The question was which of 14 crystals of space group C2/m had a band gap of 1.12 eV, within 0.20 eV. We calculated the band gap one candidate at a time, with revPBE in Quantum ESPRESSO. All the crystal structures had been relaxed beforehand with PBEsol, and those were the structures the calculations used. We already had the mean atomic mass for each candidate, as the table below shows.

<table>
<tr><th>candidate</th><th>mean atomic mass (u)</th></tr>
<tr><td>Y2Si2O7</td><td>31.45</td></tr>
<tr><td>CdCu2SnO4</td><td>52.78</td></tr>
<tr><td>Ge2Sn</td><td>87.99</td></tr>
<tr><td>AgBiO2</td><td>87.21</td></tr>
<tr><td>Si6GeSnO16</td><td>25.66</td></tr>
<tr><td>Si3SnO8</td><td>27.58</td></tr>
<tr><td>Sc3Al3In2N8</td><td>34.84</td></tr>
<tr><td>LiAg7O4</td><td>68.84</td></tr>
<tr><td>NbVC2</td><td>41.97</td></tr>
<tr><td>NaLiAl2O4</td><td>18.49</td></tr>
<tr><td>Ti5Cr2N7</td><td>31.53</td></tr>
<tr><td>TiAl</td><td>37.42</td></tr>
<tr><td>CdAuP3</td><td>80.46</td></tr>
<tr><td>InSn</td><td>116.76</td></tr>
</table>

For crystals of space group C2/m, earlier results suggested that when the mean atomic mass was higher, the band gap was mostly smaller. That steered the choice.

We started with NaLiAl2O4, which gave 5.81 eV. Since the result was above the target, we moved to a higher mean atomic mass and took AgBiO2 (87.21 u), which gave 1.23 eV. That matched 1.12 eV, which made this the crystal we had been after.